Calculations with WC in SIESTA 5.4.2 were used to determine at which biaxial strain in the (001) plane the in-plane stress of Ca3In (Fm-3m) came to −0.3 GPa, within 0.1 GPa. Runs could be performed only at -2, -1, +1 and +2 %.

The first value obtained, at +2 %, was 0.7 GPa. At this stage the result was too high. It is known that more stretching needs more tensile stress, so the search moved to +1 %. There the value was 0.3 GPa.

A linear estimate from the last two runs put the target at about −0.5 %, so the next run was made at the nearest available setting, −1 %. It gave −0.3 GPa. The search was therefore finished, having reached −0.3 GPa within the tolerance.